# W2MoSi6 (C222): the share of Si replaced by Ge required for a prescribed formation energy

We sought the share of Si replaced by Ge at which the formation energy of W2MoSi6 (C222) reaches -0.3198 eV/atom, within 0.0200 eV/atom, using PBE calculations in CP2K 2026.2. Runs can be carried out only at 0, 33.3, 50, 83.3 and 100 %, with no intermediate settings.

The first run, at 100 %, gives 0.1333 eV/atom. With the first run placed at one end of the range of settings and its result too high, all remaining candidates lie on a single side. Among them, 83.3 % comes next, and it gives 0.0792 eV/atom. The last step went in the right direction but not far enough, so we continued further to 33.3 %, which gives -0.1325 eV/atom. This moves toward the target without reaching it, and the next run, further on at 0 %, yields -0.3192 eV/atom. This value is within the tolerance, so the search ends after four runs.

A full record of these runs, arranged in the order in which they were performed, is given in the table that follows.

```
share replaced (%)  formation energy (eV/atom)
100                                     0.1333
83.3                                    0.0792
33.3                                   -0.1325
0                                      -0.3192
```